# Finding the strain along [11-20] under uniaxial stress that gives TiTaAlC (R3m) the wanted uniaxial stress

We seek the strain along [11-20] under uniaxial stress at which TiTaAlC (R3m) attains a uniaxial stress of -4.008 GPa to within 0.700 GPa, determining it through PET-MAD-S 1.6 calculations in UPET 0.3.1. Calculations are available only at -3, -1.5, +1.5 and +3 %, so the answer has to be drawn from these settings.

The first run, at -3 %, gives -8.298 GPa. The result so far was too low, and since more stretching needs more tensile stress, the next run used +1.5 %, which gave 3.438 GPa. The last two results, joined by a straight line, point to a setting of about -1.4 %. The nearest one, -1.5 %, gives -3.652 GPa. This lies within the tolerance, and the search ended there.

Taken together, these calculations are summarized below in the order in which they were made.

<table>
<tr><th>strain (%)</th><th>uniaxial stress (GPa)</th></tr>
<tr><td>-3</td><td>-8.298</td></tr>
<tr><td>1.5</td><td>3.438</td></tr>
<tr><td>-1.5</td><td>-3.652</td></tr>
</table>